Let us find the pressure at which LaTiNO2 (Pmma) reaches a lattice parameter c of 5.621 Å, to within 0.007 Å. We try settings one at a time, calculating each with MACE 0.3.16 at the MACE-MPA-0 level. Keep in mind that results can be obtained for 0, 5, 10 and 15 GPa only, so those are the settings we can check.

The first run, at 0 GPa, gives 5.720 Å. With the result too high, we use a piece of physics: pressure usually shortens the lattice parameters. That puts the next setting at 5 GPa, and the calculation gives 5.665 Å. From the last two results, a straight line suggests about 9.0 GPa. So we try 10 GPa, the nearest available setting. The result is 5.616 Å. That is close enough to the target of 5.621 Å, and we can stop.